The aim is to identify, among 8 crystals of space group I-4m2 that contain tellurium, a crystal whose longitudinal speed of sound is 2.92 km/s within 0.03 km/s. Candidates are calculated sequentially with PBE, using GPAW.

For each candidate, the mean atomic mass is known in advance. The values are as follows.

| candidate | mean atomic mass (u) |
|---|---|
| Zn2HgTe2Se | 110.92 |
| Be2HgTe2Se | 92.13 |
| MgCd2Te3 | 105.32 |
| ZnCd2Te3 | 112.17 |
| Zn3Te2S | 80.57 |
| Mg2HgTe2Se | 97.23 |
| Cd2HgTe3 | 134.70 |
| MgHg2Te3 | 134.71 |

Earlier results show that for crystals of space group I-4m2 that contain tellurium the longitudinal speed of sound is mostly lower when the mean atomic mass is higher. The choice of candidates follows this trend.

The first calculation, for Be2HgTe2Se, gives 3.79 km/s. As the result lies above the target, MgHg2Te3 is chosen next for its higher mean atomic mass of 134.71 u. It yields 2.87 km/s. A linear estimate from the last two results puts the target near a mean atomic mass of 132.40 u. The nearest remaining candidate is Cd2HgTe3 (134.70 u), which yields 2.93 km/s. This meets the target within the tolerance, and the crystal sought is thus identified.